### Tuning the band gap of GaN (wurtzite) through the strain along [11-20] under uniaxial stress

To find the strain along [11-20] under uniaxial stress at which GaN (wurtzite) attains a band gap of 1.871 eV, within 0.004 eV, we performed a series of PBE calculations with FLEUR. All calculations were performed on structures that had previously been relaxed with PBEsol. Since runs are possible only at 0, +0.5, +1 and +1.5 %, the answer is restricted to these values.

We began at 0 %, where the calculation yields 1.950 eV. With the first run at the edge of the range giving too high a value, the search could continue in one direction only, and the run at +0.5 % then gave 1.923 eV.

The straight line defined by the last two results crosses the target at approximately +1.46 %, so the next run was made at +1.5 %, the nearest available setting. It yields 1.868 eV. The result is thus within the tolerance, and the search concluded after three runs in total.

The runs described above are summarized in the following table in the sequence in which they were made.

```
strain (%)  band gap (eV)
0                   1.950
0.5                 1.923
1.5                 1.868
```